**Selecting from cadmium-doped crystals by change in volume per atom**

The aim is to find, among 11 cadmium-doped crystals, a crystal whose change in volume per atom is 0.873 % within 0.080 %. Each candidate is calculated in turn with MACE-MPA-0 in MACE.

The following values of distance to the site's neighbours for the candidates come from earlier calculations.

```
candidate   crystal structure                      defect  mean distance to neighbours (Å)
AlGaPN                   Pmm2  Cd-doped, cell of 32 atoms                           2.3872
GaInSbP                   R3m  Cd-doped, cell of 28 atoms                           2.7525
In2CuAgTe4                I-4  Cd-doped, cell of 32 atoms                           2.8538
SiC                    P6_3mc  Cd-doped, cell of 32 atoms                           2.1423
Mg3Zn5O8                 Imm2  Cd-doped, cell of 32 atoms                           2.2001
AlGaAg2S4                 I-4  Cd-doped, cell of 40 atoms                           2.5436
KAg2SbS4                I-42m  Cd-doped, cell of 32 atoms                           2.6201
Al3Ni                    Cmmm  Cd-doped, cell of 32 atoms                           2.7823
MgB2                   P6/mmm  Cd-doped, cell of 24 atoms                           2.5453
Au                        hcp  Cd-doped, cell of 36 atoms                           2.9538
CaMgNi4                 F-43m  Cd-doped, cell of 24 atoms                           2.9524
```

Within cadmium-doped crystals, distance to the site's neighbours and change in volume per atom mostly move in opposite directions in earlier results, with a larger distance to the site's neighbours giving a smaller change in volume per atom. This guides which candidate comes next.

The search starts with Cd-doped Mg3Zn5O8, which gives 2.303 %. That lies above the target. Choosing a larger distance to the site's neighbours leads to Cd-doped KAg2SbS4, at 2.6201 Å, which gives 0.990 %. The last two results, joined by a straight line, suggest a distance to the site's neighbours of about 2.6575 Å. Among the remaining crystals, Cd-doped GaInSbP at 2.7525 Å is closest. It gives 0.262 %. The results and the rule behind the search point to a distance to the site's neighbours between 2.6201 Å and 2.7525 Å, and none of the untried candidates lies within that range. Of the crystals computed in three runs, Cd-doped KAg2SbS4 came closest, at 0.990 %.